# Finding the strain along [001] under uniaxial stress at which Si3Ge3N8 (Pm) reaches a target band gap

We search for the strain along [001] under uniaxial stress at which the band gap of Si3Ge3N8 (Pm) equals 3.08 eV within 0.01 eV, using LDA in SIESTA. The geometries are those obtained by relaxing each crystal with PBE. Runs can only be done at -1, 0, +1 and +2 %. Nothing in between is available.

Starting at +1 %, the calculation returns 3.17 eV.

This is too high, and a single run does not show which way to go. A second run at +2 % gives 3.08 eV.

This lies within the tolerance, and the search ends.